This section determines which pressure brings the Fermi velocity of In (I4/mmm) to 14.925 ×10⁵ m/s within 0.080 ×10⁵ m/s, using PBE in Quantum ESPRESSO. Calculations are available only at 0, 2, 4 and 8 GPa.

Beginning at 0 GPa, the calculation returns 14.354 ×10⁵ m/s.
A value that is too low at the extreme setting of the range leaves only one direction open. The search continued with 4 GPa and obtained 15.354 ×10⁵ m/s.
A linear estimate from the last two runs places the target near 2.3 GPa. The closest setting that can be used is 2 GPa, and it yields 14.901 ×10⁵ m/s.
The value falls within the tolerance, which ends the search after three runs.